### Matching a required elastic constant C44 within crystals of space group P-3m1

Sought: one of 9 crystals of space group P-3m1 with an elastic constant C44 of 66.46 GPa, within 1.00 GPa. Candidates are calculated one at a time with vdW-DF-C09 in SIESTA.

The table gives the formation energy of every candidate from earlier calculations.

| candidate | formation energy (eV/atom) |
|---|---|
| ZnNiBi2 | 0.083 |
| Sc2Zn2S5 | −1.620 |
| Ag2PbS2 | −0.370 |
| NbSn3S8 | −0.737 |
| Mg3P2 | −0.663 |
| NiRuBi2 | 0.288 |
| NiH2O2 | −0.967 |
| NiAuBi2 | 0.084 |
| CdAg2S2 | −0.363 |

Among crystals of space group P-3m1, those with a higher formation energy have mostly had a higher elastic constant C44 in earlier results, and the search uses this.

Ag2PbS2 is calculated first and gives 32.55 GPa.

The value lies below the target, so NiRuBi2 is chosen for its higher formation energy, 0.288 eV/atom. It yields 66.22 GPa.

This meets the target within the tolerance, so the search ends here with this crystal.